Here we search 11 crystals that contain silicon for one with a band gap of 1.92 eV, with a tolerance of 0.20 eV. Each step is an HSEsol calculation in VASP for a single candidate. The geometry of each crystal comes from an earlier relaxation with PBE, a separate method.

Here is the mean atomic mass of each candidate, known before the search begins.

| candidate | structure | mean atomic mass (u) |
|---|---|---|
| K2CdSiSe4 | I-4 | 66.8 |
| In2SiGeO7 | Cm | 40.2 |
| HfSiC2 | R3m | 57.6 |
| Si3Sn | P-4m2 | 50.7 |
| Si2PbN4 | Cc | 45.6 |
| CaNiSi2O6 | C2/c | 25.1 |
| SiGe9 | Imm2 | 68.2 |
| BaTiSi3O9 | P-6c2 | 29.5 |
| Si5Ge6Sn | P-4m2 | 57.9 |
| Si3N4 | I-43d | 20.0 |
| HfTiSi2O8 | I-4m2 | 34.2 |

Among crystals that contain silicon, earlier results show that the band gap is mostly smaller when the mean atomic mass is higher. This guides our choice of candidate.

1. The first candidate is Si5Ge6Sn, and its band gap comes out as 0.79 eV.
2. To bring the value up toward the target, we try Si2PbN4, with a lower mean atomic mass of 45.6 u. The result is 1.96 eV.

After two runs, we have our answer: Si2PbN4, with 1.96 eV, meets the target of 1.92 eV.